We wanted to find the biaxial strain in the (0001) plane at which the density of ZrHf (WC type) came to 10.72 g/cm³, within 0.03 g/cm³, and answered this with PBEsol calculations in VASP 6.6.1. The available settings were -4.5, -3, -1.5 and 0 %, and no calculations were made between or beyond them.

We began at 0 % and obtained 10.17 g/cm³. The result so far was too low. Since stretching a crystal usually lowers its density, the next run used -1.5 %, which gave 10.36 g/cm³.

Treating the last two results as lying on a straight line gave an estimate of about -4.3 %, so the next run was made at -4.5 %, yielding 10.72 g/cm³. With the result inside the tolerance around the target of 10.72 g/cm³, the search finished after three runs.